# Choice of biaxial strain in the (001) plane for a set mean nearest-neighbour distance of Ba2SrTi3O9 (Cmmm)

The question is at which biaxial strain in the (001) plane the mean nearest-neighbour distance of Ba2SrTi3O9 (Cmmm) reaches 2.147 Å, within 0.002 Å. Calculations with PBEsol in Quantum ESPRESSO answer it. Only the settings -3, -1.5, 0, +1.5 and +3 % are available for runs.

Run one is at 0 %. It gives 2.131 Å. It is known that stretching a crystal usually moves its atoms apart. The value reached so far is too low. The next run therefore uses +3 %. Its result is 2.147 Å. This lies within the tolerance, and the search ends.